**Searching crystals that contain silicon for a target effective hole mass**

The question is which of 11 crystals that contain silicon has an effective hole mass of 1.6 mₑ, to within 0.1 mₑ. We answer it with revTPSS calculations in VASP 6.6.1, one candidate at a time.

The following table gives the minimum direct gap of each candidate as obtained in earlier calculations.

```
candidate,structure,minimum direct gap (eV)
TiSi3O8,C2/m,1.795
SiC,R3m,3.095
Sr2SiO4,I4/mmm,4.665
SiC,zinc blende,4.390
SiGeSn2O8,Imm2,1.667
Si3GeO8,C2/m,3.813
SiGe3O8,P2/m,2.027
SiO2,rutile,5.495
ZrSi3O8,C2/m,3.156
TiSi3O8,P2/m,1.200
Si3CO8,C2/m,3.057
```

In earlier results for crystals that contain silicon, the effective hole mass is mostly smaller where the minimum direct gap is larger. This guides which candidate we examine next. For SiC (R3m), the first candidate, we obtain an effective hole mass of 0.6 mₑ. Since the result is too low, the next candidate has a smaller minimum direct gap. For TiSi3O8 (P2/m) (1.200 eV), we obtain 1.6 mₑ. This crystal is the one sought, and the search ends.